Using PBE in the unnamed code, we search for the thickness of a film with (10-10) faces that brings the mean nearest-neighbour distance of NiPdSi (P-62m) to 2.3594 Å, accepting any result within 0.0020 Å. Only the settings 5.3, 10.6, 15.9 and 21.2 Å are available for runs.

The first run, at 21.2 Å, gives 2.3647 Å.

The first run already used the setting at the end of the range, and its value came out too high. Only settings on one side remain, so the next run used 10.6 Å, which gave 2.3511 Å.

The target is now bracketed by 10.6 Å and 21.2 Å. A run at 15.9 Å, in between, gives 2.3597 Å.

We stop here. At 15.9 Å the result is 2.3597 Å, close enough to 2.3594 Å, and three runs were needed.

For reference, all of these runs are collected in the following table in the order they were carried out.

```
thickness (Å),mean nearest-neighbour distance (Å)
21.2,2.3647
10.6,2.3511
15.9,2.3597
```